Goal: a minimum optical phonon frequency of 69.3 cm⁻¹ (within 0.8 cm⁻¹) for RbLaS2 (R-3m), to be reached by adjusting the biaxial strain in the (10-10) plane. All runs used r2SCAN in the unnamed code. Only the settings -2.4, -1.2, 0, +1.2 and +2.4 % were available for runs.

The first run, at -2.4 %, gave 75.7 cm⁻¹. The first run had used a setting at one end of the range, and its result was too high. Only settings on one side were left, so -1.2 % came next. It gave 72.3 cm⁻¹. A linear estimate placed the target at about -0.1 %. The run was made at 0 % instead, as the nearest possible setting, and gave 68.8 cm⁻¹. At 0 % the value was 68.8 cm⁻¹, close enough to 69.3 cm⁻¹. The search ended after three runs.